This memo covers a search through 10 crystals of three elements for a minimum direct gap of 1.37 eV, with a tolerance of 0.10 eV. I run optB88-vdW calculations in SIESTA 5.4.2 on one candidate at a time. From earlier calculations I already have the formation energy of every candidate. They are listed here.

```
candidate	formation energy (eV/atom)
ZnSnO2 (Imma)	-1.353
TiWO5 (I4mm)	-2.632
WMoSe4 (Cc)	-0.589
LiScO2 (P6_3/mmc)	-3.197
WMo3S8 (P-6m2)	-1.201
WMoTe4 (Cc)	-0.082
LaAlO3 (cubic perovskite)	-3.666
AgBiCl4 (C2/m)	-1.132
Al3B5N8 (Imm2)	-1.087
Cs5Br2Cl3 (Immm)	-2.357
```

Earlier results for crystals of three elements show that those with a higher formation energy mostly have a smaller minimum direct gap. This relation guides the choice among the candidates. The first candidate is Cs5Br2Cl3, with a minimum direct gap of 4.42 eV. The value lies above the target, which points to a higher formation energy. The next candidate is WMoTe4, with -0.082 eV/atom, and it yields 0.90 eV. The straight line through the last two results meets the target near a formation energy of -0.386 eV/atom, so I ran WMoSe4, whose formation energy of -0.589 eV/atom is the closest left. It gives 1.12 eV. A straight line through the last two results puts the target at a formation energy of about -1.165 eV/atom. Of the remaining candidates, AgBiCl4 comes nearest (-1.132 eV/atom), and it gives 1.32 eV. That is within tolerance of the target, so this is the crystal the search was for.